Which of 13 crystals that contain indium has a band gap of 0.715 eV, within 0.060 eV? The band gap is calculated with LDA in VASP 6.6.1, one candidate at a time. The crystal structures were relaxed beforehand with r2SCAN.

The mean atomic mass, already known, is listed for each candidate:

```
candidate   structure  mean atomic mass (u)
InNi2        P6_3/mmc                  77.4
InCu2        P6_3/mmc                  80.6
Cr2In          I4/mmm                  72.9
In5Sb2As3        Imm2                 104.2
InCu7O4          C2/m                  52.0
MgIn4HgS8       F-43m                  67.2
Ga2In3As5        Imm2                  85.9
ZnIn2S4         I-42m                  60.5
In6Pt          P4/mmm                 126.3
Al2Ga3InP6         C2                  47.0
InAgS2         Pna2_1                  71.7
AlIn4P5           R3m                  64.1
Y5In3O12           P1                  49.0
```

In earlier results for crystals that contain indium, mean atomic masses and band gaps mostly move in opposite directions, a higher mean atomic mass going with a smaller band gap. This guides the choice.

1. The first run, for ZnIn2S4, gives 1.305 eV.
2. The result is too high. InNi2, with the higher mean atomic mass of 77.4 u, follows and gives 0.000 eV.
3. A linear estimate places the target near a mean atomic mass of 68.1 u. Of the remaining candidates, MgIn4HgS8 (67.2 u) is closest and yields 0.700 eV.

This matches 0.715 eV within the tolerance, so this crystal is the one looked for.